Which of the crystals of space group Cm that contain nitrogen reaches the wanted minimum direct gap

We search 11 crystals of space group Cm that contain nitrogen for a minimum direct gap of 2.574 eV within 0.100 eV, running PBEsol in SIESTA for one candidate after another. All calculations start from structures relaxed with r2SCAN. The mean atomic mass is available for each candidate beforehand:

| candidate | mean atomic mass (u) |
|---|---|
| AlGaIn4N6 | 53.34 |
| ScAl3N4 | 22.74 |
| In2B3P2N3 | 36.60 |
| YSc4InN6 | 38.97 |
| Sc3AlB2N6 | 22.29 |
| Al3BN4 | 18.47 |
| Y2ScGaN4 | 43.56 |
| Sc2GaInN4 | 41.31 |
| Al3InN4 | 31.47 |
| BaSrHN | 59.99 |
| YSc4AlN6 | 31.65 |

For crystals of space group Cm that contain nitrogen, earlier results link a higher mean atomic mass to a smaller minimum direct gap in most cases. This trend guides which candidate is tried next.

1. The search begins with Y2ScGaN4, whose minimum direct gap is 1.228 eV.
2. Since the value is too low, we choose Al3InN4, whose mean atomic mass is lower at 31.47 u. The result is 2.556 eV.

This crystal meets the target of 2.574 eV within tolerance, so the search stops.